### Crystals of four elements: selection by formation energy

Candidates are drawn from 11 crystals of four elements, and for each in turn the formation energy is calculated with PBEsol in GPAW 26.7.0. The aim is a value of −2.6526 eV/atom, within 0.0600 eV/atom. Each candidate's mean atomic mass, known beforehand, is given in the table below.

| candidate | mean atomic mass (u) |
|---|---|
| Fe2NClF2 (Pmmm) | 33.2 |
| Hf6VSiC4 (P-6m2) | 99.8 |
| TiSiSb2O (Cm) | 67.1 |
| ZnPbSbP (I2_12_12_1) | 106.3 |
| CaMgAsI (Pmm2) | 66.6 |
| Al2InSbP2 (I-4m2) | 58.7 |
| Si8Ge6SnC (Cm) | 49.4 |
| Mg2Al3InO8 (Cm) | 26.6 |
| CoNiCuSn (F-43m) | 75.0 |
| CsNaGeCl6 (F-43m) | 49.0 |
| Co2PtSnO4 (C2/m) | 62.0 |

Among crystals of four elements, a higher mean atomic mass has mostly gone with a higher formation energy in earlier results, and the choice is guided by this. The search begins with Hf6VSiC4, which gives −0.7118 eV/atom. With the result above the target, Fe2NClF2 follows, having a mean atomic mass of 33.2 u, which is lower. Its result is −0.8813 eV/atom. The value lies above the target, so Mg2Al3InO8, whose mean atomic mass of 26.6 u is lower, is calculated next, giving −2.6482 eV/atom. With the target of −2.6526 eV/atom met within the tolerance, the search ends here, after three runs, with this crystal.